Among 13 crystals of space group P3m1, one with a minimum direct gap of 2.945 eV (tolerance 0.100 eV) is wanted. Candidates are calculated singly with AM05 in SIESTA. The geometries used here were relaxed with PBEsol in a separate step. Known values of the mean atomic mass for the candidates:

```
candidate   mean atomic mass (u)
Y2GaN3                        48
Ga6AsP5                       54
YAl3N4                        28
ScBiO3                        60
B3Sb2P                        51
GaAlN2                        31
ScAl2N3                       23
Ge2SnSe3                      83
ScAl3N4                       23
Al3Sb2P                       59
AlGa3In2P6                    54
Sc2GaN3                       34
Al5InN6                       28
```

For crystals of space group P3m1, earlier results link a higher mean atomic mass to a smaller minimum direct gap in most cases. This trend guides which candidate is tried next.

1. For B3Sb2P, the first candidate, the calculated minimum direct gap is 1.140 eV.
2. The result is below the target. We move to a lower mean atomic mass and try ScAl2N3 (23 u), which gives 2.961 eV.

This is the crystal the search was looking for.